Which of 11 crystals of space group I4/m had a maximum atomic spin moment of 3.79 μB, within 0.20 μB? We calculated one candidate after another with PBE+U in VASP. Values of volume per atom for all candidates were already available from earlier calculations:

```
candidate    volume per atom (Å³)
Ca2MnOsO6                   12.25
EuAg8P4                     19.74
InTlCo6O8                   13.05
SrV2CuF11                   11.63
Sr2NiMoO6                   12.56
GdTl9Te4Se2                 34.14
Sr2CrRuO6                   12.31
CaEu4O5                     16.65
BaLiV2F11                   11.88
BaMn4O8                     11.55
Ba2GdTaO6                   15.69
```

We relied on a trend seen earlier for crystals of space group I4/m, where those with a larger volume per atom mostly also had a larger maximum atomic spin moment. The search began with EuAg8P4, at 6.73 μB. The value exceeded the target, so we moved to a smaller volume per atom and took BaMn4O8 (11.55 Å³), which gave 3.68 μB. This was the crystal the search had been looking for, found after two runs.